# Target effective hole mass within a group of crystals that contain cadmium

This entry searches 10 crystals that contain cadmium for one with an effective hole mass of 0.168 mₑ, within 0.040 mₑ. Candidates are calculated one by one with mBJ in VASP. The crystal structures come from an earlier relaxation with r2SCAN.

From earlier calculations, the candidates have the following values of minimum direct gap.

| candidate | minimum direct gap (eV) |
|---|---|
| HgCdTe2 (P3m1) | 0.61 |
| MgCdHgSe3 (P3m1) | 1.25 |
| Mg3Zn2CdTe6 (Pm) | 2.32 |
| MgCdGePbO6 (R3) | 1.68 |
| MgZnCdO3 (Cmc2_1) | 2.73 |
| RbCdP (P4/nmm) | 1.62 |
| Zn3CdHgSe5 (Imm2) | 1.72 |
| Cd4Te2SeS (P3m1) | 1.34 |
| MgCdO2 (Pmmn) | 3.33 |
| Cd3Hg3SeS5 (P3m1) | 1.15 |

In earlier data on crystals that contain cadmium, candidates whose minimum direct gap is larger mostly also have an effective hole mass that is larger. The next pick relies on this. Starting with Cd3Hg3SeS5 gives an effective hole mass of 0.428 mₑ. The result is above the target. HgCdTe2 has a smaller minimum direct gap (0.61 eV) and is tried next. It gives 0.181 mₑ. That matches 0.168 mₑ. Search done after two runs.